We want a density of 8.64 g/cm³ for Ru4Si3Ge (R3), within 0.01 g/cm³. The setting to change is the strain along [0001] under uniaxial stress. All runs are PBEsol calculations in Quantum ESPRESSO. Only a fixed set of settings can be used. These are 0, +1.5, +3 and +4.5 %.

Our first calculation is at 0 %. It yields 8.84 g/cm³.

With the value too high, and knowing that stretching a crystal usually lowers its density, we choose +1.5 %. This run gives 8.77 g/cm³.

Fit a straight line to the last two points. It predicts the target at about +4.3 %. So we try +4.5 %, which gives 8.64 g/cm³.

The value matches 8.64 g/cm³ within the tolerance, and no further run is needed.